Runs with r2SCAN in the unnamed code determine at which strain along [0001] under uniaxial stress the volume per atom of CoCO3 (R-3c) equals 9.329 Å³, within 0.010 Å³. For this question, the workflow performs runs at -1.5, 0, +1.5 and +3 % and at no intermediate setting.

A first run at −1.5 % returns 9.176 Å³.

Because stretching a crystal usually gives it more volume, a result that is too low points to +1.5 % as the next setting. That run gives 9.331 Å³.

The result matches the target of 9.329 Å³ within the tolerance, and the search stops after two runs.

Between the runs, exactly 9.329 Å³ corresponds to about +1.46 % by interpolation.